### Finding the biaxial strain in the (0001) plane at which NaHg2 (P6/mmm) reaches a target density

The question for NaHg2 (P6/mmm) is this: at which biaxial strain in the (0001) plane does its density come to 8.70 g/cm³, within 0.02 g/cm³? Calculations with PET-OMat-S in UPET will tell us. In answering this, we are restricted to the settings at which a run can be made, namely -1, 0, +1 and +2 %.

We begin at +1 %, where the calculation yields 8.83 g/cm³. So far the result is too high. Physics tells us that stretching a crystal usually lowers its density, and following that hint we move to +2 %, where the value comes out at 8.69 g/cm³. That falls within the tolerance, so no further runs are needed, and the search is complete after two runs. By interpolation between the runs, we can place the exact value of 8.70 g/cm³ at roughly +1.93 %.